This search addresses the pressure at which GaInP2 (R3m) attains a mean nearest-neighbour distance of 2.3975 Å (tolerance 0.0008 Å), using VASP 6.6.1 at the PBEsol level. The search was confined to the discrete settings 0, 0.5, 1 and 1.5 GPa.

The first run, at 1.5 GPa, gives 2.3872 Å.
The value obtained so far was too low. Since pressure usually brings the atoms closer together, the search was moved to 0.5 GPa, where 2.3971 Å was obtained.
This result is within the tolerance, so the search was concluded.